To find where the lattice parameter c of YAl4BN6 (P3m1) equals 15.337 Å within 0.010 Å, we vary the pressure and calculate each setting with PBE in VASP. We compute this quantity only at 0, 3, 6 and 12 GPa.

We start at 0 GPa and obtain 15.400 Å.
So far the value is too high. The known trend that pressure usually shortens the lattice parameters points toward 6 GPa, and the run there produces 15.268 Å.
Drawing a straight line through the two latest results places the target at about 2.9 GPa. At the nearest setting, 3 GPa, we find 15.332 Å.
This result lies within the tolerance, and the search ends.